# BN (zinc blende): adjusting strain along [111] under uniaxial stress to reach a set volume per atom

The volume per atom of BN (zinc blende) should come to 6.00 Å³, within 0.01 Å³. The strain along [111] under uniaxial stress that achieves this is sought with PBEsol in GPAW. The available settings are -3, -1.5, 0, +1.5 and +3 %, and nothing in between can be run.

The first run, at −3 %, gives 5.71 Å³. Current value: too low. It is known that stretching a crystal usually gives it more volume. Accordingly, 0 % comes next and gives 5.85 Å³. By a linear estimate, the target lies near +3.2 %. The next run uses the nearest setting, +3 %, and returns 6.00 Å³. This lies within the tolerance. Done in three runs.